We sought to identify which of 12 crystals that contain nitrogen has a Young's modulus of 374.04 GPa, to within 10.00 GPa, by calculating the Young's modulus of one candidate at a time with MACE-MPA-0 in MACE. The table below gives the volume per atom of every candidate as known from previous calculations.

| candidate | structure | volume per atom (Å³) |
|---|---|---|
| CrMoN2 | P3m1 | 9.3 |
| Zr2HfNb2N5 | R3m | 11.6 |
| Zn3N2 | I4/mmm | 12.0 |
| ZrHfVN3 | Imm2 | 11.2 |
| TaNb3VN5 | Cm | 10.6 |
| Hf5TiC2N4 | P-3m1 | 11.6 |
| ZrTi4N5 | R-3m | 10.1 |
| Cr4CN3 | Pm-3m | 8.2 |
| Al2In2Sb3N | Cmm2 | 26.4 |
| Ti5NbN6 | C2/m | 9.8 |
| ZrTi5C2N2 | C2 | 12.2 |
| AlBPN | P3m1 | 11.7 |

Earlier data for crystals that contain nitrogen suggest that the volume per atom and the Young's modulus vary in opposite directions: where the volume per atom is larger, the Young's modulus is mostly lower. The choice of candidates followed this pattern. The search started with ZrHfVN3, yielding 317.98 GPa. The result lies below the target. The next candidate, Ti5NbN6, has a smaller volume per atom (9.8 Å³) and gave 376.01 GPa. This crystal thus satisfies the target of 374.04 GPa and concludes the search.